The target is a surface energy of 0.60 J/m² for GaAgBrN (R3m), with a tolerance of 0.02 J/m². The setting varied is thickness of a film with (11-20) faces, and each point is calculated with PET-MAD-S 1.6 in UPET 0.3.1. Only 5, 6.7, 8.3 and 10 Å can be used as settings for the runs.

We start at 8.3 Å and obtain 0.37 J/m². This is too low, and one run does not show which way to go. A second run at 5 Å gives 0.60 J/m². This is within the tolerance, so the search ends after two runs.